Which of 11 crystals of space group P3m1 reaches an elastic constant C11 of 135.54 GPa, within 10.00 GPa? HSE06 calculations in the unnamed code test one candidate at a time. The table lists the mean nearest-neighbour distance of each candidate, as known from earlier calculations.

```
candidate	mean nearest-neighbour distance (Å)
AlB2SbAs2	2.20
WMoN2	1.97
MgZrN2	2.08
Rb2KTaNb2O9	2.06
InNiAuSn	2.62
Rb2KTa3O9	2.11
HfTa2SiC4	2.01
VMoSi2C4	1.90
MgTiN2	2.02
AlAgS2	2.41
MgHfN2	2.07
```

For crystals of space group P3m1, earlier results suggest that the elastic constant C11 is mostly lower where the mean nearest-neighbour distance is larger, so the choice follows the mean nearest-neighbour distance.

First candidate: VMoSi2C4, with an elastic constant C11 of 385.03 GPa. The result is too high. Next comes AlAgS2, whose mean nearest-neighbour distance is larger (2.41 Å). It gives 132.43 GPa. With this result the search has found its crystal, after two runs.